Ba2TiSnO6 (P4/mmm): finding the biaxial strain in the (001) plane that gives a chosen minimum direct gap

We seek the biaxial strain in the (001) plane at which the minimum direct gap of Ba2TiSnO6 (P4/mmm) comes to 2.88 eV, within 0.02 eV. Each run is a calculation with PBE in VASP 6.6.1. The settings open to calculation are -3, -2, -1 and 0 %.

A first calculation at 0 % gives 2.57 eV. With the first run at the edge of the range and its value too low, one side of the range is closed. The next run is at -1 %. Its value is 2.68 eV. By a linear estimate, the target lies at about -2.8 %. The closest setting we can use is -3 %, which gives 2.88 eV. This lies within the tolerance. The search ends here.

The following table gathers the runs just described. Their order is the order of execution.

| strain (%) | minimum direct gap (eV) |
|---|---|
| 0 | 2.57 |
| -1 | 2.68 |
| -3 | 2.88 |